Finding a target effective hole mass among crystals that contain silicon

Our goal is an effective hole mass of 0.55 mₑ, within 0.10 mₑ, and the candidates are 16 crystals that contain silicon. Each is calculated separately with LDA using GPAW 26.7.0. The structures used here were not relaxed with the same method but had been relaxed beforehand with PBEsol. The table below lists, for each candidate, the band gap obtained in earlier calculations.

\begin{tabular}{lr}
\hline
candidate & band gap (eV) \\
\hline
SiGeSn2O8 (Cmmm) & 1.169 \\
SiO2 (Ama2) & 6.441 \\
SiGe2SnO8 (Imm2) & 1.691 \\
SiGePb2O8 (P3) & 1.275 \\
Si4SnC5 (Imm2) & 0.881 \\
MgAg2SiTe4 (I-4) & 0.723 \\
YTaSiGeO8 (I-4m2) & 3.412 \\
ScInSi2O7 (C2) & 3.450 \\
ZnSiO3 (R-3c) & 2.455 \\
Si2GeSnO8 (C2/m) & 2.515 \\
ZrSi2GeO8 (P2/m) & 1.378 \\
YTaSi2O8 (I-4m2) & 3.383 \\
SiGeSn2O8 (Pm) & 1.448 \\
Si2CO6 (C2) & 6.171 \\
Mg4SiSnO8 (P3m1) & 2.899 \\
SiGeSn2O8 (Pmmm) & 1.003 \\
\hline
\end{tabular}

Since earlier results for crystals that contain silicon show that a larger band gap mostly goes with a larger effective hole mass, the band gap of each candidate serves as a guide in choosing which one to try. Taking SiGe2SnO8 first, we obtain 1.32 mₑ. Because the last value is too high, the next candidate should have a smaller band gap. MgAg2SiTe4, at 0.723 eV, is chosen and yields 0.22 mₑ. From the last two points, a straight line reaches the target at a band gap of about 1.013 eV. We therefore calculate SiGeSn2O8 (Pmmm), whose band gap of 1.003 eV is closest, and obtain 1.67 mₑ. Being above the target, the result points toward a smaller band gap, so we calculate Si4SnC5 (0.881 eV) and find 0.59 mₑ. This crystal is therefore the one the search was looking for.